We determine the biaxial strain in the (010) plane for which the volume per atom of Zn3SeS2 (Imm2) equals 21.05 Å³ within 0.04 Å³, and we do so by running MACE-MPA-0 calculations in MACE. For this question, the available settings are -3, -2, -1 and 0 %, and we cannot compute any values in between.

We begin with a run at 0 %, which gives 21.33 Å³.

So far the result is too high. We know that stretching a crystal usually gives it more volume. This points to -1 %, which yields 21.06 Å³. The search stops here, with two runs in total, because this value matches 21.05 Å³ closely enough.